The aim of this part is to find the biaxial strain in the (0001) plane at which the mean nearest-neighbour distance of Cd6TeSe2S3 (P3m1) reaches 2.625 Å, to within 0.001 Å, using PBE calculations in GPAW. Only the settings -1.5, -0.75, 0, +0.75 and +1.5 % were available for the runs.

Starting at 0 %, the calculation returns 2.615 Å. It is known that stretching a crystal usually moves its atoms apart. As the current value was too low, this pointed towards +0.75 %, and that run returned 2.620 Å.

Drawing a straight line through the last two results, the target would be reached at about +1.50 %. The closest setting available is +1.5 %, and it gives 2.625 Å. This is close enough to the target of 2.625 Å, so the search ended after three runs.